The goal is a density of 7.14 g/cm³ for HfPtS4 (P2/m), within 0.01 g/cm³. We vary the biaxial strain in the (100) plane and calculate with rev-vdW-DF2 in VASP 6.6.1. Calculations are available only at -3.6, -2.4, -1.2 and 0 %.

The search begins at 0 %, with a result of 6.84 g/cm³.

Because stretching a crystal usually lowers its density, a result that is too low points to -2.4 %. That setting gives 7.03 g/cm³.

A linear estimate from the last two runs gives about -3.8 %. We run at -3.6 %, the closest setting, and obtain 7.14 g/cm³.

The tolerance is met, and the search ends here.